To find which of 14 crystals of four elements reaches an effective electron mass of 0.37 mₑ within 0.03 mₑ, calculations with PBEsol in VASP are made candidate by candidate.

For each candidate, earlier calculations give the band gap shown in the table.

```
candidate    structure  band gap (eV)
TiSiGeO6            P2            4.2
NaMg4As2P       P4/mmm            0.6
LiSnBO4            I-4            2.8
Al2In3Sb2P3         Cm            0.5
Al2SnPbO6        I-42m            0.3
ScGaCu2O4        P-31m            1.6
La2ScAlO6           R3            3.9
LiMg5O3F5          R3m            3.9
LuIn2BiO6        P-3m1            1.2
ZrGe2SnO6          R3m            2.2
Al4AgAu3O8        Imm2            0.7
AlGa4In2N7        Imm2            0.8
YSc2GaN4          Cmmm            0.4
LiAg2PS4         I-42m            1.6
```

Earlier results for crystals of four elements show that those with a larger band gap mostly have a larger effective electron mass, which guides the choice among these candidates.

1. The search starts with ScGaCu2O4, which gives 0.61 mₑ.
2. Since the result is too high, the next candidate has a smaller band gap. This is LuIn2BiO6, at 1.2 eV, and it gives 0.40 mₑ.

The crystal thus meets the target within the tolerance, and the search ended.